# Finding the share of Fe replaced by Rh that gives MnFe2Si (Heusler) a desired lattice parameter a

To find out which share of Fe replaced by Rh gives MnFe2Si (Heusler) a lattice parameter a of 5.78 Å, within 0.02 Å, we carry out a series of PET-OMat-S calculations in UPET. Calculations are available only at the following settings: 0, 12.5, 50 and 87.5 %.

A first calculation at 0 % yields 5.58 Å. The opening run was placed at the edge of the range of settings. Its result fell short of the target, which leaves only the settings on one side to explore. Moving to 12.5 % gives 5.63 Å. A linear estimate from the last two points puts the target near 50 %, so we run at 50 %, the closest setting, and obtain 5.79 Å. With that, the target is met within the tolerance, and the search ends.